Which of 9 crystals that contain gallium has a minimum direct gap of 2.1 eV, to within 0.1 eV? To answer this, the minimum direct gap is calculated for one candidate at a time, with PBEsol+D3(BJ) in GPAW. The geometries were not relaxed with the method used here but beforehand with PBE. The table below gives the mean atomic mass of each candidate, which is known in advance.

```
candidate          mean atomic mass (u)
GaIn2P3 (P3m1)                    65.38
Li2AlGaO4 (C2/m)                  21.82
Ga5InP6 (Cm)                      54.11
Ga2InP3 (P6_3mc)                  57.86
MgGa4CdO8 (F-43m)                 38.83
Ga2InN3 (P6_3mc)                  49.38
Ga4P3F3 (C2)                      42.88
GaInP2 (R3m)                      61.62
AlGa3As2P2 (Amm2)                 55.99
```

Within crystals that contain gallium, earlier calculations suggest that a higher mean atomic mass usually comes with a smaller minimum direct gap. That tendency guides which candidate is tried next. Starting with AlGa3As2P2, we obtain a minimum direct gap of 1.0 eV. The result is below the target. We therefore move to a lower mean atomic mass and take Ga4P3F3 (42.88 u), which gives 0.7 eV. This goes against the rule of thumb: Ga4P3F3 lies further from the target than before. Mean atomic mass is therefore not all that matters, and we carry on. Since the value falls short of the target, the next candidate should have a lower mean atomic mass. This is Li2AlGaO4, at 21.82 u, which yields 4.7 eV. Assuming a straight line through the last two results gives an estimated mean atomic mass of 35.51 u. Of the candidates still open, MgGa4CdO8, with 38.83 u, is closest. It gives 2.1 eV. This crystal meets the requirement, and the search is complete.